The task is to find, among 9 crystals that contain hafnium, a crystal whose density is 7.762 g/cm³ to within 0.200 g/cm³. Each candidate is calculated in turn with r2SCAN, using the unnamed code. For each candidate we already know the mean atomic mass, as listed below.

```
candidate           mean atomic mass (u)
Hf2Sn3O10 (Cmmm)                      58
HfSi2SnO8 (Imm2)                      40
Hf2Ni (I4/mcm)                       139
HfV3Co4 (Im-3m)                       71
Hf2TiN (Cmmm)                        105
Zr2Hf2NbN5 (R3m)                      70
Hf3AlC2 (P6_3/mmc)                    98
Hf3TaN4 (P4/mmm)                      97
ZrHf3CN3 (Amm2)                       85
```

Since earlier results for crystals that contain hafnium show that those with a higher mean atomic mass mostly have a higher density, we let the mean atomic mass guide our choice. As a first candidate we take Hf2TiN, which gives 10.614 g/cm³. Since we are above the target, the next candidate should have a lower mean atomic mass. We choose Zr2Hf2NbN5, whose mean atomic mass is 70 u, and get 10.050 g/cm³. Too high. A crystal with a lower mean atomic mass should bring us closer, so we try HfSi2SnO8 with 40 u, which gives 6.613 g/cm³. A straight line through the last two results puts the target at a mean atomic mass of about 50 u. Nearest remaining: Hf2Sn3O10 (58 u), which gives 7.852 g/cm³. This matches the target of 7.762 g/cm³, so the search stops after four runs.